The target is an in-plane stress of 1.79 GPa for PtS2 (CdI2 type), with a tolerance of 0.40 GPa. The setting varied is biaxial strain in the (0001) plane. Each run is an LDA calculation in SIESTA. Runs are available only at -1.6, -0.8, +0.8 and +1.6 %.

The first calculation is done at -1.6 %. It gives -3.89 GPa. The last result was too low. The choice of the next setting follows from the fact that more stretching needs more tensile stress. That setting is -0.8 %. It yields -2.09 GPa. A linear estimate from the last two runs puts the target near +0.92 %. The run is made at +0.8 %, the closest available setting. The result is 2.06 GPa. The search ends here, after three runs. The result is within the tolerance.